Target for this search: an ionisation energy of 8.996 eV, within 0.200 eV, among 12 films that contain silicon. Candidates are calculated in turn with HSE06@PBE in GPAW. All structures come from an earlier relaxation with PBEsol. Listed here is band gap for the candidates, as found in earlier calculations.

| candidate | crystal structure | film | band gap (eV) |
|---|---|---|---|
| Si5Se2O8(0001) | – | 9 Å, Se at the surface | 3.56 |
| SiO2(001) | P4_12_12 | 21.1 Å | 5.75 |
| ZrSiO4(110) | I4_1/amd | 4.7 Å | 5.94 |
| Li2CdSiO4(100) | C2/m | 19.2 Å | 3.14 |
| ZnSiN2(11-20) | R3m | 9.2 Å | 2.57 |
| Si2Ge(11-20) | P-3m1 | 5.8 Å, H-capped | 2.11 |
| LiSiNO(100) | Pca2_1 | 13.0 Å | 5.14 |
| SnSiO4(100) | P-42_1m | 6.7 Å | 3.65 |
| MgSiAs2(110) | I-42d | 10.5 Å | 1.57 |
| Si3Ge(11-20) | R3m | 9.7 Å, H-capped | 1.65 |
| ZrSiC2(11-20) | P6_3mc | 5.0 Å | 0.82 |
| ZnSiS3(010) | Cc | 16.7 Å | 2.75 |

The choice of candidates draws on earlier results for films that contain silicon, in which those with a larger band gap mostly show a higher ionisation energy.

A first calculation on Si5Se2O8(0001) yields 7.170 eV. Too low. Next is LiSiNO(100), whose band gap of 5.14 eV is larger, with a result of 7.026 eV. Against the rule of thumb, LiSiNO(100) lands further from the target, which shows that band gap alone does not decide. The search continues. Since the result is too low, ZrSiO4(110) is chosen next for its larger band gap of 5.94 eV, and it gives 9.046 eV. Being within the tolerance, this crystal concludes the search.